The aim is to find, among 13 crystals that contain titanium, a crystal whose density is 2.045 g/cm³ within 0.100 g/cm³. Each candidate is calculated in turn with RPBE in SIESTA 5.4.2.

For all candidates, the mean atomic mass is known in advance, as listed below.

\begin{tabular}{lr}
\hline
candidate & mean atomic mass (u) \\
\hline
TiSiO4 (P321) & 23.32 \\
HfTi2N3 (C2/m) & 52.71 \\
TiNiSi2 (Pmmn) & 40.68 \\
Ba2ZrTiO6 (Amm2) & 50.97 \\
TiNbMo (I4mm) & 78.91 \\
TiAl2W (I4/mmm) & 71.42 \\
TiWO5 (Pm) & 44.53 \\
Ti2MnCdO6 (R3) & 35.91 \\
Ti2Nb2VN5 (I4mm) & 40.25 \\
TiSi2SnO8 (Pmmm) & 29.23 \\
Ti3NbSi8 (Pmm2) & 38.43 \\
TiNbN2 (P4/mmm) & 42.20 \\
Ti3TaSi8 (Pmm2) & 45.77 \\
\hline
\end{tabular}

Earlier results are available for crystals that contain titanium. They show that the density mostly rises with the mean atomic mass, so a higher mean atomic mass points to a higher density. This guides the selection.

The search starts with Ti2MnCdO6, which gives 4.992 g/cm³.

Too high a result calls for a lower mean atomic mass. The candidate TiSiO4, at 23.32 u, gives 1.991 g/cm³.

This crystal meets the target within the tolerance. The search is complete.